We have 11 crystals that contain scandium, and we want the one whose band gap comes to 1.68 eV, give or take 0.20 eV. Each candidate gets its own r2SCAN calculation in VASP 6.6.1. The table below lists the mean nearest-neighbour distance for each candidate, taken from earlier calculations.

```
candidate   structure  mean nearest-neighbour distance (Å)
LuScNb2O8          P2                                 1.95
ScRuGe          P-62m                                 2.60
ScZn2Al3O8         Cm                                 1.90
Ba2ScNbSe6      Fm-3m                                 2.78
YSc4N5           R-3m                                 2.29
MgSc2C2         P-6m2                                 2.20
Sc2O3            C2/m                                 2.04
LiSc2Ga2       P4/mbm                                 2.71
SrSc2HfO6      P4/mmm                                 2.13
Sc5BN6           P3m1                                 1.97
Sc2AlInN4          Cm                                 2.16
```

For crystals that contain scandium, earlier results suggest that a larger mean nearest-neighbour distance mostly goes with a smaller band gap. That tells us which candidate to try.

First up is ScRuGe, with a band gap of 0.00 eV. With the value below the target, YSc4N5 is tried next for its smaller mean nearest-neighbour distance of 2.29 Å. The result is 0.34 eV. This is below the target. The next crystal is Sc5BN6, whose mean nearest-neighbour distance of 1.97 Å is smaller. It gives 1.72 eV. This result is close enough to 1.68 eV, which makes it the crystal we were after.